Selecting among films with (11-20) faces by their ionisation energy

Using HSE06@PBE in GPAW 26.7.0, we went through 12 films with (11-20) faces one candidate at a time, looking for one with an ionisation energy of 6.3 eV, within 0.2 eV. The crystal structures had been relaxed with PBEsol before these calculations.

We start from the band gap values of the candidates, which earlier calculations have already provided.

```
candidate          crystal structure                    film  band gap (eV)
CsBiClF5(11-20)                    –  8 Å, Cl at the surface           3.83
Al2AsP(11-20)                    R3m                  17.8 Å           1.66
SiGe2(11-20)                    P3m1         5.9 Å, H-capped           2.14
GaAlP2(11-20)                   P3m1                   3.8 Å           2.87
SrZnCdAs2(11-20)                P3m1                   6.5 Å           1.00
GaAs(11-20)                 wurtzite                   4.0 Å           2.41
Na2Li2TeSe(11-20)                R3m                   9.4 Å           2.98
Mg2AsI(11-20)                    R3m                   4.4 Å           2.61
Si3Ge(11-20)                     R3m         5.8 Å, H-capped           2.14
LiSbTe2(11-20)                 P-3m1                   8.5 Å           0.98
Cd2PI(11-20)                     R3m                   8.7 Å           2.15
CsBiBrF5(11-20)                    –  8 Å, Br at the surface           3.12
```

Earlier work on films with (11-20) faces shows that their band gap and ionisation energy mostly rise together: a larger band gap tends to mean a higher ionisation energy. This informs our choice.

For GaAs(11-20), the first candidate, we obtain 5.9 eV. Being below the target, this calls for a candidate with a larger band gap. GaAlP2(11-20), at 2.87 eV, gives 6.4 eV. The result falls within the tolerance, so this is the crystal the search was after.